This search aims to identify, among 12 crystals that contain silicon, one whose density equals 8.6 g/cm³ within 0.2 g/cm³. The density of each candidate is computed individually with PBEsol in GPAW.

For all candidates, the mean atomic mass is available beforehand, as listed below.

| candidate | structure | mean atomic mass (u) |
|---|---|---|
| Pd2SiGe | C222 | 78.4 |
| ZrTaSi2 | Pmn2_1 | 82.1 |
| Si3PbC4 | P-43m | 42.4 |
| Si4GeSn3C8 | R3m | 39.8 |
| SiSn | I2_12_12_1 | 73.4 |
| Ti3Ta3Si2C4 | P3m1 | 65.9 |
| PdPtSiGe | Pmn2_1 | 100.6 |
| SiGe | P-3m1 | 50.4 |
| AgSiPb | P6_3/mmc | 114.4 |
| Si4Ge5Pb | Cm | 68.3 |
| LuAgSi | P-62m | 103.6 |
| SiGeSn | C2/m | 73.1 |

In earlier results for crystals that contain silicon, the densities and mean atomic masses mostly rise together: a higher mean atomic mass goes with a higher density. The search draws on this.

The search starts with SiGeSn, for which the calculation gives 4.8 g/cm³. Since the value falls short of the target, the next candidate should have a higher mean atomic mass. The calculation for AgSiPb, whose mean atomic mass is 114.4 u, gives 9.1 g/cm³. Joining the last two results by a straight line places the target near a mean atomic mass of 109.6 u. Among the candidates left, LuAgSi (103.6 u) is the closest, and its calculation yields 9.4 g/cm³. Against the expected tendency, LuAgSi takes the result further from the target. The mean atomic mass evidently does not determine the outcome alone, and the search goes on. Because the result lies above the target, the choice falls on a crystal with a lower mean atomic mass, namely PdPtSiGe (100.6 u). The calculated value is 10.8 g/cm³. The value for PdPtSiGe lies further from the target than before, although the rule of thumb suggested otherwise. Factors other than the mean atomic mass therefore play a role. The search is continued. To bring the result down, a candidate with a lower mean atomic mass is needed. The next calculation is for Pd2SiGe, with a mean atomic mass of 78.4 u, and gives 8.6 g/cm³. With this result inside the tolerance, the search identifies this crystal as the one sought.